### Biaxial strain in the (001) plane required for a target density in Ta2VMn (P2/m)

The task is to find the biaxial strain in the (001) plane at which the density of Ta2VMn (P2/m) reaches 12.783 g/cm³, within 0.020 g/cm³. This is determined by calculations with vdW-DF-cx in SIESTA 5.4.2. Permitted settings for the runs: -2, -1, 0, +1 and +2 %.

Run 1 at 0 % gives 13.050 g/cm³.

The current result is too high. Since stretching a crystal usually lowers its density, the next run uses +2 %, on the side this indicates. It gives 12.792 g/cm³.

The result is within the tolerance, so no further runs are needed. Total: two runs.